We determine the biaxial strain in the (001) plane at which the density of TiSn3Se2S6 (Cm) reaches 4.508 g/cm³, within 0.020 g/cm³, using PBEsol calculations in VASP 6.6.1. Calculations are available only at -2.4, -1.2, 0, +1.2 and +2.4 %.

The first run, at +1.2 %, gives 4.432 g/cm³.

The value so far is too low. Since stretching a crystal usually lowers its density, the next run used 0 %, which gave 4.511 g/cm³.

The target of 4.508 g/cm³ is thus met within the tolerance, and the search stops here.